## Finding the share of Cl replaced by Br at which LiCl (rock salt) reaches a target volume per atom

Using PBE in Quantum ESPRESSO, we search for the share of Cl replaced by Br at which the volume per atom of LiCl (rock salt) equals 19.9 Å³ within 0.2 Å³. Keep in mind that runs exist for 0, 25, 50, 75 and 100 % only.

The calculation at 25 % comes out at 18.1 Å³. The value lies below the target, and one run alone does not show the direction. So we also calculate at 75 % and get 20.0 Å³. That is close enough to the target of 19.9 Å³, and we stop after two runs. For exactly 19.9 Å³, interpolating between the runs gives a setting of about 72.4 %.